Question: at which share of V replaced by Hf does the distance to the site's neighbours of V3Pt (Pm-3n) reach 2.8344 Å, within 0.0020 Å? We answer this with PBEsol calculations in the unnamed code. Runs can be done at 0, 4.17, 8.33 and 16.67 % and nowhere else. Any answer has to come from one of these settings.

The first run, at 16.67 %, gives 2.8390 Å.
The opening run used one end of the settings. Its value is above what we want. Only the settings on one side can help now. With 4.17 %, the result is 2.8331 Å.
This matches 2.8344 Å within the tolerance. No further runs are needed.
If exactly 2.8344 Å is needed, interpolation points to about 6.92 %.